Screening crystals that contain bismuth by formation energy

This entry searches 11 crystals that contain bismuth for one whose formation energy is -0.67 eV/atom to within 0.08 eV/atom. Candidates are calculated one after another with PBEsol, using VASP.

Values of the mean nearest-neighbour distance from earlier calculations are available for all candidates and are shown below.

```
candidate      structure  mean nearest-neighbour distance (Å)
In2Bi           P6_3/mmc                                 3.18
ScAlBi2O6            R3m                                 1.98
TiCoBi2O6          Fm-3m                                 2.06
BaNaTiBiO6         F-43m                                 2.15
MgBi2O6             C2/m                                 2.03
LiPt4Bi2P         P4/mmm                                 2.57
Al2InBiP2             Cm                                 2.45
LaCeAu2Bi2Sb2       Pmm2                                 3.05
Al2Ga2Bi2SbP          C2                                 2.51
Li2LuBiS4           C2/m                                 2.67
Ti2RuBiO6             R3                                 2.01
```

Among crystals that contain bismuth, a larger mean nearest-neighbour distance has generally gone together with a higher formation energy in earlier results, which helps to decide which candidate to try.

1. The first candidate is ScAlBi2O6, with a calculated formation energy of -2.31 eV/atom.
2. That is too low, so a crystal with a larger mean nearest-neighbour distance is chosen next: Li2LuBiS4, whose mean nearest-neighbour distance is 2.67 Å. It gives -1.32 eV/atom.
3. By a linear estimate from the last two results, the target corresponds to a mean nearest-neighbour distance near 3.12 Å. The closest remaining candidate is In2Bi (3.18 Å), which yields 0.00 eV/atom.
4. The last two results, taken on a straight line, point to a mean nearest-neighbour distance of about 2.92 Å, so LaCeAu2Bi2Sb2 is chosen, whose mean nearest-neighbour distance of 3.05 Å is closest among those left. It gives -0.69 eV/atom.

With this the result falls inside the tolerance, which identifies the crystal that was looked for.